The task is to pick, from 10 crystals that contain molybdenum, a crystal whose formation energy is -1.983 eV/atom, within 0.080 eV/atom. The formation energy is computed with LDA in VASP, one candidate after another.

Here is the mean nearest-neighbour distance for each candidate, taken from earlier calculations:

| candidate | structure | mean nearest-neighbour distance (Å) |
|---|---|---|
| WMoSe6 | P4/mmm | 2.429 |
| Al2WMoN4 | P3m1 | 1.889 |
| Nb3AlNiMo3 | Pmm2 | 2.526 |
| CrWMo2N4 | P-3m1 | 2.102 |
| NaMoN3 | cubic perovskite | 2.122 |
| MoSiGe | Cmcm | 2.608 |
| ZrTiMo2N4 | Pmm2 | 2.129 |
| WMoSeS3 | P3m1 | 2.408 |
| Li2TiMoO6 | R-3 | 1.914 |
| MoSnO4 | Cmmm | 2.008 |

For crystals that contain molybdenum, earlier results show that those with a larger mean nearest-neighbour distance mostly have a higher formation energy. That helps decide which candidate to try next.

I started with WMoSeS3, whose formation energy comes out as -0.944 eV/atom. This is too high. Going to a smaller mean nearest-neighbour distance leads to ZrTiMo2N4, at 2.129 Å, which gives -1.325 eV/atom. Since the result is too high, I moved to a crystal with a smaller mean nearest-neighbour distance, namely Li2TiMoO6 (1.914 Å), which gives -2.724 eV/atom. From a straight line through the two most recent results, the target should sit at a mean nearest-neighbour distance of about 2.028 Å. The best match left is MoSnO4 at 2.008 Å, giving -2.035 eV/atom. That is within tolerance, so this crystal is the answer to the search.